The target for Ag5PS4Cl2 (Amm2) is a maximum zone-centre phonon frequency without LO shift of 479.55 cm⁻¹, within 0.50 cm⁻¹. The setting to find is the biaxial strain in the (010) plane, and PBE calculations in VASP are used for it. Keep in mind that runs are restricted to -1.6, -0.8, 0, +0.8 and +1.6 %.

A first run at 0 % comes out at 483.87 cm⁻¹. The value is above the target. To see which way the setting acts, we try -1.6 % and get 489.24 cm⁻¹.

A straight line through the last two runs reaches the target at about +1.29 %. The nearest available setting is +1.6 %, which gives 479.21 cm⁻¹. That matches 479.55 cm⁻¹ within the tolerance, so no more runs are needed.